Our target is a density of states near the Fermi level of 0.65 states/eV per atom for VWSi4 (C2/m), within 0.02 states/eV per atom. We vary the thickness of a film with (100) faces and calculate each setting with PBE in VASP. Runs are available at 3.9, 7.9, 11.8 and 15.7 Å and at no other setting, so the answer must be one of these.

The first run, at 3.9 Å, gives 1.20 states/eV per atom.

Our first choice is the setting at one end of the range, and the result is too high. Only one side is left to search. We continue with 11.8 Å, which gives 0.64 states/eV per atom.

That value lies close enough to the target, 0.65 states/eV per atom, and we stop after two runs.